Which of 12 crystals that contain lead has a maximum zone-centre phonon frequency without LO shift of 747.9 cm⁻¹, within 30.0 cm⁻¹? To answer this, we calculate the maximum zone-centre phonon frequency without LO shift with SevenNet-0 in SevenNet 0.13.0, one candidate at a time. We begin with what is already known. Earlier calculations provide the mean nearest-neighbour distance for every candidate, and these values are collected here.

| candidate | structure | mean nearest-neighbour distance (Å) |
|---|---|---|
| NaPbO2 | P4/mmm | 2.28 |
| Hf2SiPbO8 | P3m1 | 1.82 |
| Zr4AlPb | P-6m2 | 2.91 |
| Sr2HfPbO6 | I4/m | 2.20 |
| K2CuPbCl6 | Fm-3m | 2.74 |
| CdPbO3 | R-3 | 2.20 |
| CdSi2PbO7 | C2 | 1.75 |
| TiCrPb2O6 | P4/mmm | 2.12 |
| Co4GePb | P-6m2 | 2.43 |
| ScNbPb2O6 | Pmm2 | 2.05 |
| ZrSnPb2O6 | I4mm | 2.17 |
| GePb4C3 | P-43m | 2.42 |

The choice is guided by earlier results for crystals that contain lead. In these, a larger mean nearest-neighbour distance mostly comes with a lower maximum zone-centre phonon frequency without LO shift.

We begin with K2CuPbCl6. Its maximum zone-centre phonon frequency without LO shift comes out as 242.4 cm⁻¹.

As the value falls short of the target, a crystal with a smaller mean nearest-neighbour distance is chosen next. This is ZrSnPb2O6, at 2.17 Å, and the result is 745.5 cm⁻¹.

That is close enough to 747.9 cm⁻¹, and the search ends with this crystal.